At which biaxial strain in the (001) plane does the in-plane stress of In4P3N (P-43m) reach 1.4 GPa, within 0.2 GPa? This section answers the question with PBE calculations in VASP 6.6.1. Calculations are available only at -1.6, -0.8, +0.8 and +1.6 %.

The search starts at +0.8 %, where the result is 0.7 GPa. It is known that more stretching needs more tensile stress. Given a result that is too low, the search continued with +1.6 %, which gave 1.4 GPa. This satisfies the tolerance around the target 1.4 GPa, and the search concludes after two runs.